Our task is to find the biaxial strain in the (001) plane for which the volume per atom of NiPtS2 (Pmmm) comes to 17.067 Å³, allowing a deviation of 0.060 Å³. The calculations are done with PBEsol in VASP 6.6.1. Keep in mind that the search is limited to the settings -3, -1.5, 0, +1.5 and +3 %, because runs can only be carried out at these.

To start, we try 0 %, which gives 16.732 Å³. The result so far is too low. Since stretching a crystal usually gives it more volume, the next setting should lie on the side that corrects this, so we ran +1.5 %, which gave 17.027 Å³. The value is within the tolerance, which completes the search after two runs.